We looked for the share of Si replaced by Sn at which the density of SiO2 (P6_322) comes to 2.61 g/cm³, give or take 0.07 g/cm³. All runs were done with PBEsol in VASP. We only have calculations at 0, 25, 50, 75 and 100 %, so those are the settings to choose from.

The search begins at 50 %, with a result of 3.03 g/cm³. This is too high. A single run can't tell us which way to move, so the next run is at 25 %, giving 2.60 g/cm³. This is close enough to the target of 2.61 g/cm³, and the search ends after two runs.